# Screening crystals that contain sodium for one particular band gap on the k-point mesh

Here are 13 crystals that contain sodium. We want one whose band gap on the k-point mesh comes to 0.91 eV, within 0.20 eV. Candidates are calculated one after another with PBE+U in VASP. Zero stands for any gap under 0.1 eV.

The following table shows the formation energy of each candidate. These values come from earlier calculations.

| candidate | structure | formation energy (eV/atom) |
|---|---|---|
| NaBe3FeF9 | P-6c2 | −3.29 |
| Rb2NaFeF6 | Fm-3m | −2.97 |
| NaLiMn4O8 | Pmmn | −1.99 |
| NaMnSnO4 | Cmcm | −1.87 |
| NaNi2P2O8 | P2_1/c | −2.15 |
| NaV2O4 | Pmmn | −2.42 |
| Na2Cr2O3F2 | C2/m | −2.26 |
| NaMn2SbO6 | P4mm | −1.72 |
| Na3Cr2FeO6 | C2/m | −2.11 |
| KNa5NiO4 | Cc | −1.34 |
| Na3CoAg3O4 | P6_3mc | −0.87 |
| Na3Mn2PdO6 | C2/m | −1.73 |
| NaFePtO3 | Fddd | −1.10 |

Among crystals that contain sodium, a higher formation energy usually goes with a smaller band gap on the k-point mesh. The search uses this as a guide.

We start with NaBe3FeF9. The calculation gives 4.26 eV.

The result is too high. The next pick is NaMnSnO4, with a higher formation energy of −1.87 eV/atom. It returns 0.00 eV.

By a linear estimate, the target sits at a formation energy of about −2.17 eV/atom. The best match left is NaNi2P2O8, whose formation energy is −2.15 eV/atom. The calculation gives 0.00 eV.

This is below the target. A candidate with a lower formation energy should help, and NaV2O4 has one, at −2.42 eV/atom. Its result is 0.88 eV.

The result falls within the tolerance. This is the crystal the search set out to find.